For H4CSN2 (P2_1/c), we look for the pressure giving an exciton binding energy of 1.810 eV, accepting results within 0.050 eV. The calculations use HSE06+BSE in VASP. Structural relaxation was carried out separately, using HSE06+D3, before the properties were calculated. No intermediate settings are available, as runs are limited to 0, 2, 4 and 8 GPa.

We start at 0 GPa, which gives 2.431 eV. The first run used a setting at the end of the available range, and its result was too high. Only settings on one side therefore remain, and the next to try is 2 GPa, which gives 2.058 eV. Drawing a straight line through the two most recent points suggests about 3.3 GPa. The closest setting that can be used is 4 GPa, yielding 1.791 eV. That is within the tolerance of the target value, and no further runs are needed.

All runs from this workflow are summarised in the following table, in order of execution.

\begin{tabular}{lr}
\hline
pressure (GPa) & binding energy of the lowest direct exciton (eV) \\
\hline
0 & 2.431 \\
2 & 2.058 \\
4 & 1.791 \\
\hline
\end{tabular}